## Reaching a chosen uniaxial stress in SiSn6O8 (P6_3mc) by adjusting strain along [0001] under uniaxial stress

The question here concerns SiSn6O8 (P6_3mc): what strain along [0001] under uniaxial stress brings its uniaxial stress to −0.657 GPa, give or take 0.060 GPa? Calculations with PBE, carried out in Quantum ESPRESSO, provide the answer. Runs can be made at -1, -0.5, +0.5 and +1 %, but not at values in between or beyond these.

The search opens with a run at +1 %, and the result is 0.597 GPa. The result up to this point is too high. It is known that more stretching needs more tensile stress, so the setting has to be shifted accordingly, and with −0.5 % the calculation gives −0.303 GPa. From the last two points, a straight line hits the target at about −1.09 %. Running at −1 %, as close as the settings allow, yields −0.640 GPa. This meets the target of −0.657 GPa within the tolerance, and so the search is finished.